This search goes through 11 crystals of space group P-43m that contain antimony to find a lattice parameter a of 6.2542 Å, within 0.0600 Å. We calculate the lattice parameter a with PET-OMat-S+D3(BJ) in UPET for one crystal at a time. The following table shows the mean atomic mass, known in advance for every candidate.

<table>
<tr><th>candidate</th><th>mean atomic mass (u)</th></tr>
<tr><td>B4Sb3P</td><td>54.9</td></tr>
<tr><td>Al4Sb3P</td><td>63.0</td></tr>
<tr><td>Al4SbAs3</td><td>56.8</td></tr>
<tr><td>B4SbP3</td><td>32.2</td></tr>
<tr><td>Al4Sb3As</td><td>68.5</td></tr>
<tr><td>GaIn3Sb4</td><td>112.7</td></tr>
<tr><td>In4Sb3As</td><td>112.4</td></tr>
<tr><td>In4Sb3P</td><td>106.9</td></tr>
<tr><td>Ga3InSb4</td><td>101.4</td></tr>
<tr><td>In4SbP3</td><td>84.2</td></tr>
<tr><td>Ga4SbAs3</td><td>78.2</td></tr>
</table>

Among crystals of space group P-43m that contain antimony, a higher mean atomic mass mostly goes with a larger lattice parameter a, as earlier results show. The search uses this to choose its candidates.

For Al4Sb3P, the first candidate, the calculated lattice parameter a is 5.9733 Å.

The result lies below the target. We therefore turn to Ga4SbAs3, whose mean atomic mass of 78.2 u is higher, and obtain 5.8003 Å.

Ga4SbAs3 does not follow the rule of thumb: its result lies further from the target, so more than the mean atomic mass matters. A higher mean atomic mass should raise the value, so we try Ga3InSb4 (101.4 u) and find 6.2347 Å.

That matches the target of 6.2542 Å, and the search stops after three runs.